### Finding the thickness of a film with (001) faces that gives MgH2 (rutile) a target ionisation energy

Which thickness of a film with (001) faces gives MgH2 (rutile) an ionisation energy of 5.48 eV, to within 0.01 eV? Runs with PBE in VASP settle the question. Only the settings 6, 9, 12 and 15 Å are available for runs.

A first calculation at 6 Å gives 5.66 eV. The first value is too high, and the setting behind it already lies at the edge of the range. The remaining candidates all lie on one side, and 9 Å comes next. It yields 5.48 eV. This lies within the tolerance, so the search stops.